Screening crystals that contain zinc for a target volume per atom

Goal: a volume per atom of 29.1 Å³, within 0.7 Å³, among 13 crystals that contain zinc. One candidate per run, calculated with MACE-MPA-0 in MACE 0.3.16. Known mean atomic mass for all candidates:

| candidate | mean atomic mass (u) |
|---|---|
| V3Zn8Ag (P4/mmm) | 65.31 |
| ZnHg3Se2S2 (Cm) | 111.15 |
| ZnPbTe2 (R-3m) | 131.94 |
| MgZnSiS4 (Imma) | 35.14 |
| Mn6Zn2CN (P4/mmm) | 48.64 |
| ZnCr2Se4 (spinel) | 69.32 |
| Mg3ZnO4 (P3m1) | 25.29 |
| Cs2Zn3SN2 (P6/mmm) | 65.25 |
| Mg2Zn3O5 (R3m) | 32.47 |
| MgZnHg2Se4 (Pmm2) | 100.84 |
| Mn2ZnSe4 (spinel) | 70.16 |
| SrZn2Ge2 (I4/mmm) | 72.73 |
| ZnPdO2 (Pmna) | 50.95 |

The choice is guided by earlier results for crystals that contain zinc: a higher mean atomic mass there mostly comes with a larger volume per atom. The first candidate is Mg2Zn3O5, with a volume per atom of 12.3 Å³. The result lies below the target, so the search moves to a higher mean atomic mass. ZnHg3Se2S2, at 111.15 u, gives 27.2 Å³. A straight line through the last two results puts the target at a mean atomic mass of about 121.18 u. Of the remaining candidates, ZnPbTe2 comes nearest (131.94 u) and gives 29.2 Å³. This crystal is the one sought, and the search ends.